This search goes through 9 crystals of space group P-4m2 one at a time, calculating the density with LDA in GPAW, until one reaches 8.884 g/cm³ within 0.070 g/cm³.

Known values of mean atomic mass for all candidates:

| candidate | mean atomic mass (u) |
|---|---|
| In2SbP | 95.59 |
| In2SbN | 91.35 |
| Al3InSb4 | 85.35 |
| In2PN | 68.66 |
| ScInN2 | 46.95 |
| In2SbAs | 106.58 |
| AlBAs2 | 46.91 |
| HfSiGe2 | 87.96 |
| LuYNi2Sb2 | 104.13 |

As a guide: in earlier results for crystals of space group P-4m2, a higher mean atomic mass usually came with a higher density.

The first candidate is In2SbN, and its density comes out as 6.668 g/cm³.

Too low. Moving to a higher mean atomic mass, we try LuYNi2Sb2 (104.13 u), which gives 8.905 g/cm³.

This is the crystal we were looking for, so the search stops here.